Our goal was an electronic permittivity of 7.255, within 0.009, for SiC (zinc blende). The question was which biaxial strain in the (111) plane gave this, and we found out by calculation with PBEsol in VASP. We restricted ourselves to 0, +1, +2 and +3 %, because no calculations could be carried out at any other setting.

The first run, at 0 %, gave 7.069.

We had started at one end of the range, and the result there was already too low. Because no setting lay further out on that side, the search could only continue in the other direction. The next run used +1 % and returned 7.122.

A linear estimate from the last two runs put the target near +3.5 %. We used +3 %, the closest setting we could take, and obtained 7.253.

That was close enough, and the search ended here.